**Finding the biaxial strain in the (0001) plane that gives NiS (NiAs type) a chosen mean nearest-neighbour distance**

At which biaxial strain in the (0001) plane does the mean nearest-neighbour distance of NiS (NiAs type) come to 2.4058 Å, within 0.0020 Å? We determine this with MACE-MPA-0 in MACE. Only the settings 0, +1.2, +2.4 and +3.6 % are open to calculation.

The search begins at 0 %, where the result is 2.3808 Å.

So far the result is too low, and stretching a crystal usually moves its atoms apart. The search therefore continues with +2.4 % and obtains 2.4070 Å.

This lies within the tolerance of the target, so the search ends.